In this part I wanted to find out which of 11 crystals of the NiAs type has a c-axis thermal expansion coefficient at 300 K of 3.45 ×10⁻⁶/K, within 0.50 ×10⁻⁶/K. I calculated the c-axis thermal expansion coefficient at 300 K for one candidate at a time with PBEsol in Quantum ESPRESSO. For each candidate, the formation energy is known from earlier calculations, as shown in the following table.

```
candidate  formation energy (eV/atom)
NbC                            -0.542
AlRu                           -0.349
AlAg                           -0.076
CdS                            -0.500
PdTe                           -0.337
MoP                            -0.710
PdSb                           -0.447
TiS                            -1.612
AlRh                           -0.729
AuSn                           -0.207
VP                             -0.924
```

Among crystals of the NiAs type, a higher formation energy mostly goes with a larger c-axis thermal expansion coefficient at 300 K, according to earlier results. This helped me decide which candidate to try.

My first calculation was for AuSn, with a result of 9.18 ×10⁻⁶/K. To bring the result down, I went to MoP, which has a lower formation energy (-0.710 eV/atom). Its result was 6.24 ×10⁻⁶/K. This was too high, so I chose a crystal with a lower formation energy next: VP, whose formation energy is -0.924 eV/atom. It gave 3.60 ×10⁻⁶/K. That meets the target of 3.45 ×10⁻⁶/K within the tolerance, so this is the crystal I wanted, found after three runs.